The target is a band gap of 0.801 eV for BiFeO3 (R3c), within 0.010 eV. The setting to vary is pressure. Each run uses PBEsol in SIESTA. Before these calculations, the structures were relaxed. The method for that step was PBE. The settings at which a calculation may be performed are restricted to 0, 2.5, 5, 7.5 and 10 GPa.

The search begins at 0 GPa. There the value is 1.103 eV. The first run used a setting at one end of the range. Its result was too high. Only settings on one side remain. The next run uses 2.5 GPa. It gives 1.037 eV. The last two runs give a straight line. That line hits the target at roughly 11.4 GPa. So the next run is at 10 GPa. It yields 0.807 eV. The value is close enough to the target. No further runs are needed.